## Adjusting strain along [010] under uniaxial stress to reach a chosen minimum direct gap in CaMgSi2O6 (C2/c)

Task: find the strain along [010] under uniaxial stress at which the minimum direct gap of CaMgSi2O6 (C2/c) reached 5.004 eV, within 0.005 eV. Calculations were run with PBE in VASP 6.6.1. Runs were possible only at -1.5, -0.75, 0, +0.75 and +1.5 %.

Started at -0.75 %. Result: 4.983 eV.
Since the value was too low and one run gave no direction, the next run was placed at +0.75 %. Result: 4.935 eV.
A straight line through the last two runs reached the target at about -1.41 %. The nearest available setting was -1.5 %, which gave 5.005 eV.
The result lay within the tolerance, so the search stopped there.